### Setting the band gap of Cs2PbCl6 (Fm-3m) by varying the thickness of a film with (110) faces

At which thickness of a film with (110) faces does the band gap of Cs2PbCl6 (Fm-3m) reach 1.717 eV, within 0.020 eV? Runs with PBE in VASP answer this. The choice is limited to 3.8, 7.7, 11.5 and 15.3 Å, since calculations are possible at these settings and at no others.

At 11.5 Å, the first calculation gives 1.396 eV.

That lies below the target. To find the direction, a second run is made at 15.3 Å, and it gives 1.387 eV.

The last step went the wrong way, so 7.7 Å, on the other side, comes next. It gives 1.590 eV.

The step helped but fell short. Further on, at 3.8 Å, the result is 1.730 eV.

Since the result is within the tolerance, the search ends.